In this example we wanted to know at which strain along [001] under uniaxial stress the basal-plane product of resistivity and mean free path of IrO2 (rutile) reached 10.930 ×10⁻¹⁶ Ω m², within 0.040 ×10⁻¹⁶ Ω m². We answered this with r2SCAN calculations in the unnamed code. We could only run calculations at -3, -1.5, 0, +1.5 and +3 %, so we limited the search to these settings.

As a starting point we chose 0 %. The result was 10.675 ×10⁻¹⁶ Ω m². Too low. One run did not tell us the direction, so we made a second one at +3 % and got 10.943 ×10⁻¹⁶ Ω m². That result fell within the tolerance of the target, and we ended the search after two runs. Between the runs, an interpolation gave about +2.85 % as the setting for exactly 10.930 ×10⁻¹⁶ Ω m².